## A target transverse speed of sound among crystals that contain beryllium

We search 14 crystals that contain beryllium for a transverse speed of sound of 3.52 km/s, within 0.10 km/s, calculating one candidate after another with MACE-MPA-0+D3(BJ) in MACE. Earlier calculations give the mean nearest-neighbour distance of each candidate. The table below lists them.

| candidate | mean nearest-neighbour distance (Å) |
|---|---|
| Be2SiGeAs4 (I-4) | 2.275 |
| BeSnAs2 (R3m) | 2.373 |
| ZnBeHgTe3 (Cm) | 2.539 |
| BeCd3Se2S2 (Cmm2) | 2.318 |
| MgZn2Be2O5 (Cm) | 1.764 |
| Mg2ZnBe2O5 (Imm2) | 1.764 |
| Zn3Be2O5 (Imm2) | 1.767 |
| BeHg4Te5 (Imm2) | 2.667 |
| Be3Cd3Se5S (P3m1) | 2.322 |
| Mg3Be2O5 (Imm2) | 1.766 |
| Zn2Be3Cd2Te7 (R3m) | 2.536 |
| CaBeO4 (P2_1/c) | 1.698 |
| Zn3Be2HgS6 (P3m1) | 2.236 |
| Zn2Be3Cd2S7 (R3m) | 2.203 |

For crystals that contain beryllium, earlier results point to a pattern: when the mean nearest-neighbour distance is larger, the transverse speed of sound is mostly lower. We choose candidates with that in mind.

The first candidate is ZnBeHgTe3, and its transverse speed of sound comes out as 1.77 km/s. That is too low, so the next pick has a smaller mean nearest-neighbour distance: Zn3Be2O5, at 1.767 Å. It gives 3.57 km/s. That is close enough to 3.52 km/s. This crystal is the answer, and the search took two runs.